Calculations with PBEsol in VASP 6.6.1 are used to search 8 crystals of space group Immm that contain oxygen. The target is a linear thermal expansion coefficient at 300 K of 4.68 ×10⁻⁶/K, with a tolerance of 0.09 ×10⁻⁶/K. One candidate is calculated at a time.

We begin with known results. Earlier calculations provide the formation energy of each candidate, as listed below.

```
candidate,formation energy (eV/atom)
Sr2CuO3,-2.19
Si3GeO8,-2.55
Ge3SnO8,-1.75
HfGe3O8,-2.18
Hf3SiO8,-3.33
Hf3GeO8,-3.12
SiSn3O8,-1.95
Hf3SnO8,-3.15
```

We draw on earlier results for crystals of space group Immm that contain oxygen. In these, a higher formation energy usually comes with a larger linear thermal expansion coefficient at 300 K. The search is guided accordingly.

1. The first candidate is Sr2CuO3. Its linear thermal expansion coefficient at 300 K comes out as 12.21 ×10⁻⁶/K.
2. This is too high. The next candidate should have a lower formation energy. We take Hf3SiO8, with a formation energy of -3.33 eV/atom. It gives 4.26 ×10⁻⁶/K.
3. A linear estimate from the last two results points to a formation energy near -3.27 eV/atom. The closest candidate left is Hf3SnO8, with -3.15 eV/atom. Its value is 2.68 ×10⁻⁶/K.
4. The result for Hf3SnO8 moved away from the target, against the rule of thumb. The formation energy is not all that counts. The search continues. To raise the result, the next candidate is Si3GeO8, whose formation energy of -2.55 eV/atom is higher. It gives 4.63 ×10⁻⁶/K.

With this result the target is met. The search ends here.